### Identifying a crystal with a prescribed maximum zone-centre phonon frequency without LO shift among crystals that contain zinc

We searched among 13 crystals that contain zinc for one with a maximum zone-centre phonon frequency without LO shift of 728 cm⁻¹, within 20 cm⁻¹, calculating the maximum zone-centre phonon frequency without LO shift with MACE-MPA-0 in MACE for one candidate at a time. The candidates and their mean nearest-neighbour distance, taken from earlier calculations, are summarised in the following table.

| candidate | structure | mean nearest-neighbour distance (Å) |
|---|---|---|
| ZnAlNO | Pca2_1 | 1.885 |
| ZnPb2Se2S | I-4m2 | 2.700 |
| Zn2Cd3GeO6 | P3m1 | 2.054 |
| MgZn5Se6 | P3m1 | 2.498 |
| ZnNiS4 | P2_1/c | 2.195 |
| Zn4SiSnO8 | I-4 | 1.859 |
| ZnAu2O4 | I4_1/a | 2.047 |
| TaZn2AlO6 | Fm-3m | 2.042 |
| Zn2BeSe3 | Immm | 2.543 |
| MgZn3O4 | P-4m2 | 1.999 |
| Ac2ZnSn | Heusler | 3.484 |
| Zn4Te2SeS | P3m1 | 2.513 |
| CaZn2O3 | I-4m2 | 2.066 |

Since earlier results for crystals that contain zinc show that a lower maximum zone-centre phonon frequency without LO shift is mostly found where the mean nearest-neighbour distance is larger, the search was directed accordingly.

The first candidate, Zn2BeSe3, gives a maximum zone-centre phonon frequency without LO shift of 245 cm⁻¹. The value falls short of the target, and we therefore selected Zn4SiSnO8, whose mean nearest-neighbour distance of 1.859 Å is smaller. Its calculation gives 809 cm⁻¹. A straight line through the last two results puts the target at a mean nearest-neighbour distance of about 1.957 Å. Of those left, MgZn3O4 comes nearest (1.999 Å), and it gives 568 cm⁻¹. Going by a linear estimate through the last two results, the target lies at a mean nearest-neighbour distance near 1.906 Å. Among the remaining crystals, ZnAlNO is closest with 1.885 Å, and it gives 719 cm⁻¹. The crystal thus meets the target of 728 cm⁻¹ within the tolerance and is the one the search was aimed at.